Determination of the share of Cd replaced by Mg that sets the band gap of CdS (zinc blende)

The aim is to find the share of Cd replaced by Mg at which CdS (zinc blende) has a band gap of 2.12 eV, within 0.10 eV. The band gap is calculated with HSE06 in the unnamed code. The settings at which a run can be performed are 0, 16.7, 66.7, 83.3 and 100 %, and no intermediate values are available.

Run 1 is made at 100 %. Result: 4.52 eV. The first run used the outermost setting and gave a value that is too high. Only settings on one side remain, so the next run uses 66.7 %. It gives 3.58 eV. The last two runs define a straight line that meets the target at about 15 %. At 16.7 %, the nearest setting available, the result is 2.43 eV. A straight line through the last two runs reaches the target at about 3 %. The nearest available setting is 0 %, which gives 2.10 eV. This meets the target of 2.12 eV within the tolerance, and the search is complete after four runs.